Calculations with r2SCAN in VASP are used to find the volume per atom at which LaRe (CsCl type) attains a pressure of 4.0 GPa, to within 0.5 GPa. Runs can be carried out at 21.901, 22.357, 23.01, 23.27 and 24.412 Å³, and at no other setting.

The opening run is made at 24.412 Å³ and gives -5.7 GPa. Physical reasoning fixes the next step. The present value is too low, and a smaller volume means a higher pressure, so the search continues with 23.27 Å³, giving -2.0 GPa. A straight line through the last two runs reaches the target at about 21.42 Å³. The nearest available setting is 21.901 Å³, which gives 4.1 GPa. This is within the tolerance, and the search ends after three runs.